Search over strain along [0001] under uniaxial stress for the band gap of MgCN2 (R-3m)

Looking for the strain along [0001] under uniaxial stress that gives MgCN2 (R-3m) a band gap of 5.366 eV (within 0.010 eV). Using HSE06 in VASP 6.6.1. Settings are limited to -3, -2, -1 and 0 %. Other values cannot be run.

Run 1, at 0 %, gives 5.159 eV. The first run used the setting at one end of the range. Its value was too low. Only settings on one side are left, so -1 % is next. It gives 5.261 eV. From a straight line through the last two results: about -2.0 %. Nearest setting, -2 %, gives 5.362 eV. This is within the tolerance of the target. The search ends.